# Locating the pressure at which In2SbP (R3m) attains a prescribed volume per atom

For In2SbP (R3m), the aim is to find the pressure at which the volume per atom comes to 30.1 Å³ within 0.2 Å³. Calculations with PET-OMat-S, carried out in UPET, settle the matter. Only the settings 0, 2, 4 and 8 GPa are open to calculation, which means that the value in question has to be located within this fixed set.

We begin at 0 GPa, where the calculation gives 31.4 Å³. It is known that pressure lowers the volume per atom. With the current value too high, this fixes the side on which the search must continue, and the run with 2 GPa returned 30.1 Å³. With this value inside the tolerance, the search comes to an end.